Among 13 crystals of space group P3m1, which one comes to a Debye temperature of 249.8 K, within 9.0 K? To find out, SevenNet-0 calculations are run in SevenNet, one crystal at a time. The volume per atom of each candidate is known from earlier calculations:

\begin{tabular}{lr}
\hline
candidate & volume per atom (Å³) \\
\hline
HfWC & 14.35 \\
AlGa3In2P6 & 22.59 \\
YScIn & 26.01 \\
Ga3SbP2 & 23.30 \\
CdSiCS & 16.00 \\
Mg4SiGeO8 & 11.09 \\
AlBAsN & 12.61 \\
AlCoAg & 14.13 \\
LuYO3 & 13.32 \\
MnCo2Ni & 10.58 \\
ZrWC & 14.60 \\
HfWN & 13.66 \\
TiWC & 12.97 \\
\hline
\end{tabular}

To choose among the candidates, we use what earlier results show for crystals of space group P3m1: a larger volume per atom mostly comes with a lower Debye temperature.

The search begins with ZrWC, whose Debye temperature is 341.2 K.

The result is too high. We move to a crystal with a larger volume per atom, CdSiCS (16.00 Å³), which gives 429.6 K.

CdSiCS does not follow the rule of thumb: its result is further from the target. Other factors besides volume per atom play a part, so we go on. Since the value lies above the target, we take Ga3SbP2, whose volume per atom is larger at 23.30 Å³. Its result is 255.2 K.

That matches the target 249.8 K within the tolerance, and the search ends after three runs.